## Finding the pressure that gives Sc3V3Bi2 (Amm2) a chosen lattice parameter a

Using PET-OMat-S in UPET 0.3.1, we look for the pressure at which the lattice parameter a of Sc3V3Bi2 (Amm2) equals 4.882 Å to within 0.002 Å. The choice is limited to 0, 0.5, 1 and 2 GPa. Runs at other settings are not possible.

At 2 GPa, the first calculation gives 4.858 Å. The result so far is too low, and pressure usually shortens the lattice parameters. On that basis the search continues with 0.5 GPa, which returns 4.888 Å.

Following a straight line through the last two runs leads to roughly 0.80 GPa. The closest available setting, 1 GPa, yields 4.878 Å. No setting reaches the target of 4.882 Å within the tolerance. The neighbouring settings 0.5 GPa and 1 GPa give results on either side of it, but neither is close enough. The closest is 1 GPa, with 4.878 Å. A straight line between the two results reaches the target at about 0.80 GPa.